Adjusting strain along [0001] under uniaxial stress to set the volume per atom of Sc2O3 (R-3c)

Calculations with PBEsol in VASP were used to find the strain along [0001] under uniaxial stress at which the volume per atom of Sc2O3 (R-3c) came to 11.633 Å³, to within 0.010 Å³. Runs were available for -2, -1, 0, +1 and +2 %, and only for these.

At 0 %, the starting point, the result was 11.573 Å³. It is known that stretching a crystal usually gives it more volume. With the value too low, +1 % was chosen next and gave 11.634 Å³. This was within the tolerance, and the search ended after two runs. Interpolation between the runs put exactly 11.633 Å³ at about +0.98 %.